The question here is at which strain along [1-100] under uniaxial stress the density of BiSbTe2 (P3m1) reaches 7.36 g/cm³, within 0.01 g/cm³. We answer it with calculations using PBE+D3(BJ) in VASP. Calculations are available only at the following settings: -1.2, 0, +1.2 and +2.4 %.

A first calculation at -1.2 % yields 7.42 g/cm³.

The value so far is too high. Since stretching a crystal usually lowers its density, the next run moves to +1.2 %, which gives 7.36 g/cm³. The result lies within the tolerance, and no further runs are needed.